Among 8 crystals that contain hafnium, one with a formation energy of −0.751 eV/atom (tolerance 0.050 eV/atom) is sought. Candidates are calculated one by one using LDA in SIESTA 5.4.2. Table of mean nearest-neighbour distances for all candidates, taken from earlier calculations:

```
candidate   structure  mean nearest-neighbour distance (Å)
HfSn2S6         P-3m1                                2.559
Hf3NiSi4           Pm                                2.453
HfVCN             R3m                                2.125
Hf3TiS8          Cmmm                                2.545
HfTa             R-3m                                2.994
HfSiO4          F-43m                                1.668
HfSn3Se6S2       P3m1                                2.660
ZrHfS4           P2/m                                2.515
```

The choice of candidates follows a trend seen earlier for crystals that contain hafnium. Where the mean nearest-neighbour distance is larger, the formation energy is mostly higher as well.

The search begins with HfTa, for which the result is 0.226 eV/atom. The result is too high. HfSn2S6, with a smaller mean nearest-neighbour distance (2.559 Å), follows and gives −0.951 eV/atom. The last two results, joined by a straight line, point to a mean nearest-neighbour distance of roughly 2.633 Å. Next: HfSn3Se6S2 (2.660 Å), result −0.681 eV/atom. Status after three runs: no crystal found. The results and the search rule place the mean nearest-neighbour distance of the wanted crystal between 2.559 Å and 2.660 Å, and no remaining candidate has a mean nearest-neighbour distance there. Closest so far: HfSn3Se6S2, with −0.681 eV/atom.